## A crystal of required maximum atomic spin moment, sought among crystals that contain vanadium

Candidates are drawn from 15 crystals that contain vanadium, and for each in turn the maximum atomic spin moment is calculated with PBE+D3(BJ) in VASP. The aim is a value of 1.21 μB, within 0.06 μB.

The mean nearest-neighbour distance of each candidate is known from earlier calculations and is listed below.

| candidate | structure | mean nearest-neighbour distance (Å) |
|---|---|---|
| TaVS4 | P-6m2 | 2.410 |
| VGaSe2S2 | P2/m | 2.417 |
| VSbSe4 | P-6m2 | 2.653 |
| VBiSe2O2 | P-6m2 | 2.496 |
| V2Sn3Se2S8 | P3m1 | 2.517 |
| V2WMoS8 | P3m1 | 2.371 |
| Zr2VTe3Se3 | P3m1 | 2.688 |
| VAg2F6 | P-3m1 | 1.946 |
| VSn4SeS9 | P3m1 | 2.545 |
| ScVTe4 | P-6m2 | 2.804 |
| VWMo2S8 | P-6m2 | 2.386 |
| V2WMoO10 | P-4 | 1.736 |
| ScVAs3I3 | Pm | 2.630 |
| Hf2VTe3Se3 | P3m1 | 2.674 |
| VMn2SbTe5 | P3m1 | 2.817 |

Within crystals that contain vanadium, earlier work shows that a larger maximum atomic spin moment is mostly found together with a larger mean nearest-neighbour distance, and candidates are chosen accordingly.

Starting with Hf2VTe3Se3, one obtains 1.34 μB.

With the result above the target, ScVAs3I3 follows, having a mean nearest-neighbour distance of 2.630 Å, which is smaller. Its result is 2.02 μB.

Against expectation, the result for ScVAs3I3 is further off, and the mean nearest-neighbour distance alone cannot be relied upon. With the result above the target, V2WMoS8 follows, having a mean nearest-neighbour distance of 2.371 Å, which is smaller. Its result is 0.72 μB.

From the last two results, a linear estimate suggests a mean nearest-neighbour distance of about 2.469 Å. The remaining candidate nearest to this is VBiSe2O2 (2.496 Å), giving 0.38 μB.

Contrary to the rule of thumb, VBiSe2O2 lies further from the target, which shows that the mean nearest-neighbour distance is not all that counts. With the result below the target, VSn4SeS9 follows, having a mean nearest-neighbour distance of 2.545 Å, which is larger. Its result is 1.23 μB.

As the value meets the target of 1.21 μB within the tolerance, the search ends with this crystal.